### A search among crystals of space group P4mm for a chosen volume per atom

vdW-DF-cx calculations in SIESTA, done one candidate at a time, are used to find which of 8 crystals of space group P4mm has a volume per atom within 0.300 Å³ of 12.293 Å³. The mean atomic mass of each candidate is already known and is listed below.

| candidate | mean atomic mass (u) |
|---|---|
| MgGeO2 | 32 |
| BaCaHf2O6 | 63 |
| SnPbO3 | 75 |
| MgSn3O4 | 56 |
| NaNbO3 | 33 |
| MgPbO2 | 66 |
| CsInBrCl | 91 |
| Mn2SbCl | 67 |

Earlier results for crystals of space group P4mm show that those with a higher mean atomic mass mostly have a larger volume per atom, and we use this to guide the choice.

1. First, MgPbO2 is calculated, with a result of 16.466 Å³.
2. Since the result is above the target, the next candidate should have a lower mean atomic mass. We choose MgSn3O4 (56 u), which gives 17.476 Å³.
3. MgSn3O4 does not follow the rule of thumb, since its result lies further from the target. So the mean atomic mass is not all that counts, and the search continues. Since the result is above the target, the next candidate should have a lower mean atomic mass. We choose NaNbO3 (33 u), which gives 12.485 Å³.

The result is within the tolerance, so this is the crystal we were looking for.